# Search among crystals that contain fluorine for a given minimum direct gap

Which of 12 crystals that contain fluorine has a minimum direct gap of 5.809 eV, within 0.200 eV? This was determined by calculating the minimum direct gap of one candidate at a time in Quantum ESPRESSO 7.5 with PBEsol. Structural relaxation was done separately with PBE, and the relaxed structures were used as input.

Already known for each candidate is the mean atomic mass, as listed here:

| candidate | structure | mean atomic mass (u) |
|---|---|---|
| LaF3 | P6_3/m | 48.98 |
| YScF6 | P-3m1 | 30.98 |
| Ba2ClOF | Cmme | 69.02 |
| BaSrCl2F2 | Imma | 55.64 |
| CaMgF4 | Cmc2_1 | 23.40 |
| AgPbOF | P4/nmm | 87.52 |
| KF | rock salt | 29.05 |
| BaGaCuF6 | P312 | 42.73 |
| Li2HfF6 | P-31m | 34.04 |
| HfNF | Pmn2_1 | 70.50 |
| SrAgOF | P4/nmm | 57.62 |
| Rb4PdPtF12 | R-3m | 48.41 |

For crystals that contain fluorine, earlier results show that a higher mean atomic mass mostly goes with a smaller minimum direct gap. This was used to guide the choice.

The search begins with SrAgOF. Its minimum direct gap comes out as 0.315 eV.

To bring the result up, CaMgF4 was tried, having a lower mean atomic mass of 23.40 u. It gives 6.587 eV.

A straight line through the last two results puts the target at a mean atomic mass of about 27.64 u. Of the remaining candidates, KF comes nearest (29.05 u), and it gives 5.873 eV.

The search therefore stops here, since this is the crystal that was sought.